**Screening of crystals that contain gallium for a target formation energy**

Which of 12 crystals that contain gallium has a formation energy of -0.352 eV/atom, within 0.060 eV/atom, is examined here with PBE in VASP 6.6.1, the formation energy being calculated for one candidate at a time.

Values of the mean nearest-neighbour distance are available from earlier calculations for all candidates and are collected in the table below.

```
candidate	structure	mean nearest-neighbour distance (Å)
GaIn5P6	P3m1	2.5276
Ga3Sb2P5	R3m	2.4542
AlGaPN	Pmm2	2.0838
Ga2SiGeO7	Cm	1.7287
Ga4SbP3	Amm2	2.4208
AlGaIn2S6	Cm	2.4095
GaFe3O6	R3	1.9378
AlGa3In2P6	C2	2.4186
Zn3Al2GaTl3O12	Cm	1.9888
GaInSbP	Ima2	2.5556
Ga7Te10	R32	2.6357
GaIn3Br3	Pm-3m	3.0170
```

Earlier results indicate that, within crystals that contain gallium, the formation energy mostly rises with the mean nearest-neighbour distance: those with a larger mean nearest-neighbour distance have a higher formation energy. The search was directed on this basis.

A value of -0.151 eV/atom is found for the first candidate, GaInSbP.

To lower the result, a crystal with a smaller mean nearest-neighbour distance is selected: Ga3Sb2P5 (2.4542 Å). Its calculation yields -0.139 eV/atom.

The rule of thumb is not borne out by Ga3Sb2P5, whose result lies further from the target. Factors other than the mean nearest-neighbour distance are evidently involved, and further candidates are calculated. To lower the result, a crystal with a smaller mean nearest-neighbour distance is selected: AlGa3In2P6 (2.4186 Å). Its calculation yields -0.380 eV/atom.

This crystal is therefore the one that was sought, and the search was concluded after three runs.